**A crystal with the wanted electron affinity among single layers**

I looked for an electron affinity of 4.844 eV, within 0.100 eV, among 10 single layers. Each candidate was calculated in turn, using rSCAN in GPAW. The structures were relaxed with PBE+D3(BJ) before these calculations. Here is the band gap of each candidate from earlier calculations.

```json
[
  {"candidate": "ZrHf3Se4S4", "band gap (eV)": 0.9},
  {"candidate": "CdCl2", "band gap (eV)": 4.6},
  {"candidate": "Sb2Te2Se", "band gap (eV)": 0.9},
  {"candidate": "VS2", "band gap (eV)": 0.5},
  {"candidate": "LiCuBr2", "band gap (eV)": 2.8},
  {"candidate": "ZrSnS4", "band gap (eV)": 0.6},
  {"candidate": "Bi2Se3", "band gap (eV)": 1.2},
  {"candidate": "YIO", "band gap (eV)": 3.9},
  {"candidate": "InSe", "band gap (eV)": 2.0},
  {"candidate": "WSe2", "band gap (eV)": 1.8}
]
```

Earlier results for single layers show that those with a larger band gap mostly have a smaller electron affinity. I used that to pick the next candidate.

First up was WSe2. The result was 3.546 eV. The result was below the target. So I went to a smaller band gap and chose VS2 (0.5 eV). That gave 5.854 eV. From the last two results, a linear estimate suggests a band gap of about 1.1 eV. So I ran Bi2Se3, whose band gap of 1.2 eV is closest. That gave 4.985 eV. I stopped the search after three runs. We were aiming at 4.844 eV, and the crystal did not turn up. From the results and the search rule, its band gap should be between 1.2 eV and 1.8 eV. There is no untried candidate in that range. The nearest result was for Bi2Se3, at 4.985 eV.